Finding the pressure at which Li2Se (antifluorite) has a given phonon-limited electron mobility at 300 K

Find the pressure for which the phonon-limited electron mobility at 300 K of Li2Se (antifluorite) equals 145.51 cm²/(V s), within 5.00 cm²/(V s). The calculations use PBEsol and run in Quantum ESPRESSO 7.5. The mobility also draws on other calculations: HSE06 bands from VASP, and GGA electron–phonon couplings from Quantum ESPRESSO. Calculations are available only at 0, 1.5, 3 and 6 GPa.

The first setting is 0 GPa. The value there is 122.47 cm²/(V s).

The first run used a setting at one end of the range, and its value is too low. Only settings on one side remain. The next run uses 1.5 GPa. It gives 145.86 cm²/(V s).

This meets the target of 145.51 cm²/(V s) within the tolerance. The search took two runs.

If we interpolate between the runs, the value 145.51 cm²/(V s) lies at about 1.48 GPa.